Matching a target maximum zone-centre phonon frequency without LO shift within crystals of three elements

Target: a maximum zone-centre phonon frequency without LO shift of 752 cm⁻¹, within 20 cm⁻¹, among 8 crystals of three elements. Candidates are computed in turn with PBE in the unnamed plane-wave code. Each candidate's bulk modulus, taken from earlier calculations:

| candidate | structure | bulk modulus (GPa) |
|---|---|---|
| NiPb3P4 | I-42m | 53 |
| TiNiGe2 | Pmn2_1 | 108 |
| PbTiO3 | cubic perovskite | 173 |
| WSO6 | P4/mmm | 160 |
| Cu3PtSn4 | P2/m | 87 |
| Ge3Sn3N8 | R-3m | 180 |
| Si2Ge3Sn | I-4m2 | 63 |
| Be3CoO4 | I-42m | 186 |

Since a higher bulk modulus has mostly meant a higher maximum zone-centre phonon frequency without LO shift for crystals of three elements in earlier results, the next candidate is picked by its bulk modulus.

The search starts with Cu3PtSn4, which gives 226 cm⁻¹.

The result is too low. Next comes Be3CoO4, whose bulk modulus is higher (186 GPa). It gives 741 cm⁻¹.

This is the crystal that was wanted, and the search ends.